Let us find the thickness of a film with (0001) faces at which Ga2O3 (R-3c) reaches a band gap of 4.622 eV, to within 0.020 eV. We try settings one at a time, calculating each with GPAW at the HSE06@PBE level. Keep in mind that the geometries come from an earlier relaxation with PBEsol. Only the settings 6.7, 9, 11.2 and 13.4 Å are open to us, so we work with these.

The first run, at 6.7 Å, gives 4.870 eV.

We began at one end of the range and got a value above the target. The search can only continue in one direction now. Trying 9 Å gives 4.625 eV.

This is within the tolerance. The answer is 9 Å, with 4.625 eV, found after two runs.